This search looked for the isotropic strain that brought the pressure of Rb3As (P6/mmm) to 2.5 GPa, within 0.1 GPa, using PBEsol calculations in the unnamed plane-wave code. Runs were possible only at -5.93, -5.37, -2.53, -1.14 and +2.07 %.

The first calculation was done at −1.14 % and gave 0.3 GPa. The value so far was too low. Since compressing the lattice raises the pressure, the next run used −2.53 %, which gave 0.8 GPa. The straight line through the two latest points met the target at about −7.26 %. At −5.93 %, the nearest available setting, the result was 2.5 GPa. That value was close enough to 2.5 GPa, and the search stopped there, having taken three runs.